Goal: find the share of Si replaced by B at which the maximum gap near the Fermi level of CdSiP2 (I-42d) equals 1.538 eV to within 0.010 eV. Method: r2SCAN calculations in the unnamed plane-wave code. The available settings are 0, 6.25, 10 and 25 %. Values between them cannot be run.

The first setting tried is 25 %, which gives 1.399 eV. The result of the first run, made at the edge of the range of settings, was below the target. This leaves settings on one side only. Of these, 6.25 % is run next, with the result 1.541 eV. This lies within the tolerance around the target, and the search is complete after two runs.